The search covers 10 crystals that contain vanadium. Target: a bulk modulus of 15.87 GPa, within 2.00 GPa. Each run is one PET-OMat-S+D3(BJ) calculation in UPET for one candidate.

The table lists the formation energy for each candidate. These values come from earlier calculations.

| candidate | structure | formation energy (eV/atom) |
|---|---|---|
| ZrVSnS6 | P3m1 | -0.99 |
| V2Sn2SeS7 | P3m1 | -0.64 |
| VSnS4 | P3m1 | -0.65 |
| Cs2V2I3Br3 | P-3m1 | -1.32 |
| Cs2V2I3Br3 | P-6m2 | -1.31 |
| VSn4S10 | C2/m | -0.58 |
| LuVS4 | I4_1/amd | -1.25 |
| VCoSi | half-Heusler | -0.56 |
| HfVCl8 | P2 | -1.76 |
| VReMo2S8 | Imm2 | -0.95 |

Earlier results for crystals that contain vanadium give a useful rule. A higher formation energy mostly comes with a higher bulk modulus. So the formation energy guides the choice. For LuVS4, the first candidate, the bulk modulus is 66.76 GPa. Since the result is too high, we choose a crystal with a lower formation energy. This is HfVCl8, at -1.76 eV/atom. Its result is 11.97 GPa. Below the target. Next candidate: Cs2V2I3Br3 (P-3m1), with a higher formation energy of -1.32 eV/atom. Result: 15.54 GPa. So the search ends with this crystal, close enough to 15.87 GPa.